The task is to set the strain along [001] under uniaxial stress so that the volume per atom of TaO2F (P4/mmm) is 15.19 Å³, give or take 0.03 Å³. We use PBE calculations in VASP. Only the following settings are possible for the runs: -3.6, -2.4, -1.2 and 0 %.

We begin with a run at 0 %. It gives 15.52 Å³. It is known that stretching a crystal usually gives it more volume. The current value is too high, so the next setting was −2.4 %. This run gave 15.18 Å³. This is within the tolerance of the target, so the search ends.